At what pressure does Fe2SeS (P-6m2) reach a lattice parameter a of 3.360 Å, to within 0.002 Å? Calculations with PBEsol in VASP answer this. We can run calculations at 0, 2, 4 and 6 GPa and at no other settings.

The first run, at 0 GPa, gives 3.372 Å.

So far the result is too high, and we know that pressure usually shortens the lattice parameters. That points to 2 GPa as the next setting. It gives 3.360 Å.

This meets the target of 3.360 Å within the tolerance, so no further runs are needed.